## Finding the biaxial strain in the (0001) plane at which ScInO3 (P6_3/mmc) reaches a given minimum direct gap

This search looked for the biaxial strain in the (0001) plane that brought the minimum direct gap of ScInO3 (P6_3/mmc) to 2.51 eV, with a tolerance of 0.01 eV, using PBE in VASP. All structures used here had been relaxed beforehand with PBEsol. The set of settings at which runs could be made was restricted to -1, -0.5, 0, +0.5 and +1 %.

The search began at 0 %, which gave 2.44 eV. The result was too low. With only one point, the direction was unknown, so +0.5 % was tried next, and it gave 2.38 eV. A straight line through the last two runs reached the target at about -0.58 %. The nearest setting available was -0.5 %, which gave 2.51 eV. This met the tolerance, and no further runs were needed. In total, three runs were made.